Out of 11 crystals of space group P4mm, which has a density of 5.844 g/cm³, within 0.100 g/cm³? I computed candidates one after another with r2SCAN+rVV10 in VASP.

Each candidate's mean atomic mass is known in advance:

```
candidate,mean atomic mass (u)
CdPbO2,88
SnPbO3,75
Ge3Sn5O8,59
CuSnO2,54
Zn2CdSn3O6,58
MgCdGe2O4,43
GePbO2,78
CrTeO6,34
SnPbO2,89
MgCd2Sn3O6,58
SrPbO2,82
```

Going by past results for crystals of space group P4mm, those with a higher mean atomic mass mostly show a higher density, and the candidate is chosen accordingly. First candidate CdPbO2, result 8.532 g/cm³. Too high. A lower mean atomic mass should help, so Zn2CdSn3O6 (58 u) comes next and yields 5.779 g/cm³. This crystal fits, so the search stops.